# Finding the pressure that gives ZrSi3O8 (R3m) the wanted volume per atom

For ZrSi3O8 (R3m), we search for the pressure that gives a volume per atom of 19.480 Å³ within 0.020 Å³, calculating each setting with PET-OMAD-S+D3(BJ) in UPET. Keep in mind that calculations are available only at 0, 0.5, 1, 1.5 and 2 GPa, so the answer has to be one of these settings.

The calculation at 0 GPa comes out at 19.795 Å³. So far the result is too high. Recall that pressure lowers the volume per atom. Following that, we try 1 GPa next and obtain 19.631 Å³. A straight line through the last two runs reaches the target at about 1.92 GPa. The nearest available setting is 2 GPa, which gives 19.473 Å³. That is close enough to the target of 19.480 Å³, and the search ends after three runs.